This search aims to identify, among 9 crystals that contain platinum, one whose longitudinal speed of sound equals 3.611 km/s within 0.060 km/s. The longitudinal speed of sound of each candidate is computed individually with SevenNet-l3i5 in SevenNet.

Values of the volume per atom from earlier calculations are available for all candidates and are collected below.

```
candidate,structure,volume per atom (Å³)
PdPtSi,half-Heusler,15.687
Pd2Pt2GeSn,Pmmm,18.419
Fe3Ni3Pt2,P-4m2,12.299
PtRu5,R32,14.234
Pd3PtGe4,Pm,16.786
CoNi2Pt3,C2/m,13.579
CoPtSi,P6_3/mmc,12.640
ZrPt3,Cu3Au type,16.669
CoCu3Pt3,Imm2,13.482
```

In earlier results for crystals that contain platinum, the volumes per atom and longitudinal speeds of sound mostly move in opposite directions: a larger volume per atom goes with a lower longitudinal speed of sound. The search draws on this.

The first crystal taken up is CoNi2Pt3, and its longitudinal speed of sound is found to be 4.535 km/s. Since the value exceeds the target, the next candidate should have a larger volume per atom. The calculation for Pd3PtGe4, whose volume per atom is 16.786 Å³, gives 3.837 km/s. On a linear estimate from the last two results, the target corresponds to a volume per atom of about 17.824 Å³. The nearest remaining candidate is Pd2Pt2GeSn, with 18.419 Å³. It gives 3.572 km/s. This crystal is therefore the one sought, and the search ends here.